Target: a band gap of 2.83 eV for LaAlH6 (R-3m), to within 0.01 eV. Variable: biaxial strain in the (0001) plane. Calculations: rSCAN, GPAW. Calculations are available only at -0.5, 0, +0.5 and +1 %.

Starting at 0 %, the value obtained is 2.90 eV. The result lies above the target. To find out which way the value moves, a run at +0.5 % is made, giving 2.87 eV. A straight line through the last two results puts the target near +1.17 %. At +1 %, the nearest setting available, the value is 2.83 eV. The deviation from the target 2.83 eV is within the tolerance, so the search stops here.